Matching a required effective hole mass within crystals that contain silicon

Among 11 crystals that contain silicon, an effective hole mass of 2.58 mₑ, within 0.10 mₑ, is sought. Each candidate is calculated in turn with PBEsol in VASP 6.6.1. The band gap of each candidate, known from earlier calculations, is listed below.

| candidate | band gap (eV) |
|---|---|
| LuSiO (R-3m) | 0.619 |
| Na2BeSiO4 (Pc) | 4.522 |
| MgCdSi2P4 (I-4) | 1.334 |
| Hf3Si3N8 (P31c) | 2.294 |
| Mg4Hf2SiGeN8 (P1) | 2.698 |
| SiC (wurtzite) | 2.116 |
| HfSiO4 (P-4m2) | 2.209 |
| NbRhSi (half-Heusler) | 0.429 |
| Hf2SiN4 (Cc) | 2.215 |
| Cd4Si3GeAs4P4 (P1) | 0.895 |
| Si2GeC (I-42d) | 0.387 |

For crystals that contain silicon, earlier results link a larger band gap to a larger effective hole mass in most cases. The choice follows this rule.

First candidate: SiC. Its effective hole mass comes out as 0.73 mₑ. The value lies below the target, so Na2BeSiO4 is chosen for its larger band gap, 4.522 eV. It yields 3.27 mₑ. The value lies above the target, so Mg4Hf2SiGeN8 is chosen for its smaller band gap, 2.698 eV. It yields 2.55 mₑ. The result is within the tolerance. This crystal is the one sought, found after three runs.